Selecting among crystals of space group R-3c by minimum direct gap

We seek, among 8 crystals of space group R-3c, a crystal whose minimum direct gap equals 2.5 eV to within 0.1 eV, calculating the minimum direct gap of each candidate in turn with GPAW 26.7.0 using LDA. The structures had been optimised beforehand with PBE, a different method from that of the present calculations.

The following table records the mean atomic mass, already known for every candidate.

| candidate | mean atomic mass (u) |
|---|---|
| YCrO3 | 37.8 |
| Al2O3 | 20.4 |
| Cs6Br4O | 103.0 |
| In2O3 | 55.5 |
| LiTaO3 | 47.2 |
| Ga2O3 | 37.5 |
| LiNbO3 | 29.6 |
| ZnCO3 | 25.1 |

Earlier results for crystals of space group R-3c point to a common trend: where the mean atomic mass is higher, the minimum direct gap is mostly smaller. This relation guided the choice of candidates.

Calculated first, In2O3 has a minimum direct gap of 0.9 eV.

Because the last value is too low, ZnCO3 is chosen next for its lower mean atomic mass of 25.1 u, yielding 4.4 eV.

Joining the last two results by a straight line suggests a mean atomic mass near 41.6 u. The nearest remaining candidate is YCrO3, with 37.8 u, for which the result is 1.3 eV.

On a linear estimate from the two latest results, the target corresponds to a mean atomic mass of roughly 32.9 u, so LiNbO3 (29.6 u), the closest of those left, is calculated next and yields 2.6 eV.

This crystal is therefore the one that was sought, and the search ended there.